In this exercise we look for the share of Al replaced by In at which MgAl (R-3m) has a lattice parameter a of 3.0963 Å, within 0.0200 Å. The calculations are done with LDA in VASP 6.6.1. The setting cannot be varied freely here, because results can be obtained at 0, 25, 50, 75 and 100 % and at no other values.

Starting at 0 %, we find 2.9890 Å. The first run sat at the very edge of the available settings, and its value came out too low. That leaves only one direction in which to move, so the next run uses 25 %. The result is 3.0831 Å. This falls within the tolerance, and with it the search ends after two runs in all.